# Share of S replaced by As as a means of setting the maximum gap near the Fermi level of WS2 (sheet)

At which share of S replaced by As does the maximum gap near the Fermi level of WS2 (sheet) reach 1.78 eV, within 0.01 eV? This was determined by PBE calculations in GPAW 26.7.0. Only the following settings can be computed: 0, 4.17, 7.14 and 12.5 %.

The search begins at 0 %, where the result is 1.82 eV.

The value from the first run, taken at an end of the range, was too high. Since the search cannot go further in that direction, it proceeds to 4.17 %, where the value is 1.75 eV.

The results for 0 % and 4.17 %, which are neighbours among the available settings, lie on opposite sides of 1.78 eV, and neither is within the tolerance. The closest result is that of 4.17 %, namely 1.75 eV. Drawing a straight line between the two results, the target is met at about 2.4 %.